The aim here is to find the biaxial strain in the (001) plane at which TaV2 (cubic Laves) attains a volume per atom of 14.98 Å³, to within 0.02 Å³. The answer comes from calculations with SevenNet-0, run in SevenNet. Calculations are available only at the following settings: -4.5, -3, -1.5 and 0 %.

A first calculation at -3 % yields 14.87 Å³.

It is well established that stretching a crystal usually gives it more volume. As the current result was too low, the setting -1.5 % was the sensible next choice, and it returned 14.99 Å³.

The value is acceptably close to 14.98 Å³, and no further runs are required.

For exactly 14.98 Å³, interpolation between the runs gives a setting of about -1.62 %.